# Screening films with (100) faces that contain arsenic for ionisation energy

We seek, among 13 films with (100) faces that contain arsenic, a crystal whose ionisation energy is 4.853 eV to within 0.030 eV. Each candidate is calculated in turn using PBE in GPAW 26.7.0.

For each candidate, the mean nearest-neighbour distance from earlier calculations is:

| candidate | crystal structure | film | mean nearest-neighbour distance (Å) |
|---|---|---|---|
| Ga2BAs3(100) | Imm2 | 7.6 Å | 2.2114 |
| Ga4InAs5(100) | Imm2 | 8.3 Å | 2.4984 |
| AlGa2As3(100) | Imm2 | 8.1 Å | 2.4714 |
| CuAgAs2S2(100) | Pmn2_1 | 3.9 Å | 2.2766 |
| Ga3In2As5(100) | Imm2 | 4.2 Å | 2.4845 |
| Al2InAs2P(100) | Imm2 | 8.2 Å | 2.4487 |
| Al2GaAs3(100) | I-4m2 | 8.1 Å | 2.4660 |
| K2PdAs2(100) | Cmcm | 6.6 Å | 2.7591 |
| Al2AsP(100) | P-4m2 | 9.9 Å | 2.4023 |
| Al5AsP4(100) | I-4 | 8.8 Å | 2.3666 |
| GaInAs2(100) | C2 | 14.8 Å | 2.5343 |
| AlIn2SbAs2(100) | Imm2 | 6.5 Å | 2.6174 |
| Ga5Sb4As(100) | Imm2 | 8.7 Å | 2.6009 |

The choice is guided by a trend seen in earlier results for films with (100) faces that contain arsenic: a larger mean nearest-neighbour distance mostly comes with a lower ionisation energy.

For Al2InAs2P(100), the first candidate, the calculation gives 5.305 eV. The value exceeds the target, so the choice moves to a larger mean nearest-neighbour distance. GaInAs2(100) (2.5343 Å) gives 4.881 eV. The search therefore ends with this crystal.